Target: a band gap of 1.356 eV, within 0.060 eV, among 11 crystals of space group I-42m that contain phosphorus. Candidates are calculated sequentially with LDA in GPAW 26.7.0.

For reference, the table below lists the volume per atom of every candidate, taken from earlier calculations.

```
candidate,volume per atom (Å³)
Al4As3P,21.8
AlGa3P4,20.1
In4SbP3,26.6
In4AsP3,25.3
In4BiP3,27.1
InB3P4,14.0
AlIn3P4,23.4
Ga3InP4,21.1
Al3InP4,21.1
NaAg2PS4,20.9
In4As3P,26.5
```

In earlier results for crystals of space group I-42m that contain phosphorus, crystals whose volume per atom is larger mostly have a band gap that is smaller. This trend steers the search.

1. For the first candidate, AlGa3P4, the result is 1.468 eV.
2. The result lies above the target. We therefore move to a larger volume per atom and try NaAg2PS4 (20.9 Å³), which gives 1.453 eV.
3. Linear estimate for the volume per atom at the target: about 26.1 Å³. Nearest remaining candidate: In4As3P, at 26.5 Å³, giving 0.000 eV.
4. Too low. The next choice is Ga3InP4, whose volume per atom of 21.1 Å³ is smaller, and it yields 1.321 eV.

With this result inside the tolerance, the crystal sought has been found.